Finding the biaxial strain in the (001) plane that gives ScNbO4 (P2/c) a chosen maximum zone-centre phonon frequency without LO shift

Our goal: tune the biaxial strain in the (001) plane until the maximum zone-centre phonon frequency without LO shift of ScNbO4 (P2/c) comes to 795 cm⁻¹, to within 2 cm⁻¹. Each run is a PBEsol calculation done in the unnamed code. The list of possible settings is short: 0, +1, +2 and +3 %. Nothing outside that list can be run.

Starting at 0 %, we get 807 cm⁻¹. Since the first run sat at one end of the range and its value was already too high, there is only one direction left to go. So we move to +2 %, which gives 787 cm⁻¹. A straight line through the last two runs reaches the target at about +1.2 %. The nearest setting we can use is +1 %, and it gives 796 cm⁻¹. That is within the tolerance of the target, so the search ends here.